Search over pressure for a target lattice parameter c of NbAs (I4_1md)

The aim is a lattice parameter c of 11.74 Å for NbAs (I4_1md), within 0.01 Å, and the pressure needed for it is determined by calculation (PBE, GPAW). For this question, results can be obtained at 0, 2.5, 5 and 10 GPa only.

A first run was made at 10 GPa, giving 11.45 Å. With the value so far being too low, the search is moved towards 2.5 GPa, because pressure usually shortens the lattice parameters. This run gives 11.66 Å. A straight line through the last two runs reaches the target at about -0.4 GPa. The nearest available setting, 0 GPa, was run next and gave 11.74 Å. The value is accepted, since it falls within the tolerance of the target. The search ends after three runs.